# Screening crystals that contain magnesium for a target refractive index

Search among 15 crystals that contain magnesium for a refractive index of 3.4, tolerance 0.1. Method: PBE in VASP 6.6.1, one candidate per run. Band gap for each candidate, known from earlier calculations:

```
candidate           band gap (eV)
Mg2SnO4 (Pbam)                2.7
MgSc2SiO6 (P-6m2)             2.1
MgAlGaO4 (R3m)                2.8
MgAl2S4 (spinel)              2.5
MgPb2SeS2 (Immm)              0.6
Y2MgSe4 (P-6m2)               1.6
Mg4HfSiO8 (C2/m)              3.3
MgTe (zinc blende)            2.3
MgZn2O3 (Imm2)                1.4
Mg3CdSe4 (P-43m)              1.9
Mg3TeSeS (P3m1)               1.5
SrMgI4 (R-3m)                 1.8
MgPbTeSe (P3m1)               0.9
MgZn3Se4 (Pmm2)               1.4
MgZn3S4 (Pmm2)                2.3
```

The choice follows a trend seen in earlier results. For crystals that contain magnesium, those with a larger band gap mostly have a lower refractive index. The first run is on MgZn3Se4. It gives 2.6. Too low. Next is a crystal with a smaller band gap: MgPb2SeS2, at 0.6 eV. It gives 3.4. That matches the target of 3.4. This is the crystal sought.